Calculations with PET-OMat-S in UPET, one candidate at a time, are to find which of 10 crystals that contain oxygen has a mean nearest-neighbour distance of 2.266 Å within 0.010 Å. Each candidate's mean atomic mass, known beforehand, is given below.

| candidate | mean atomic mass (u) |
|---|---|
| ZnO (rock salt) | 41 |
| CaY2CrO6 (R-3) | 37 |
| HfSiSn2O8 (I-4) | 48 |
| KBiO3 (R-3c) | 59 |
| ScAlO3 (R-3c) | 24 |
| KLaTaFeO6 (F-43m) | 51 |
| TiSbO3 (P4mm) | 44 |
| ZrHf2SiO8 (R3m) | 50 |
| AlBiO3 (P6_3/mmc) | 57 |
| RbSrLaTeO6 (F-43m) | 54 |

The choice is guided by earlier results for crystals that contain oxygen, in which the mean nearest-neighbour distance is mostly larger where the mean atomic mass is higher.

For RbSrLaTeO6, the first candidate, the mean nearest-neighbour distance comes out as 2.217 Å. This result is too low, so a crystal with a higher mean atomic mass is taken next: KBiO3, with a mean atomic mass of 59 u. It gives 2.266 Å. The result meets the target of 2.266 Å within the tolerance, so this is the crystal sought.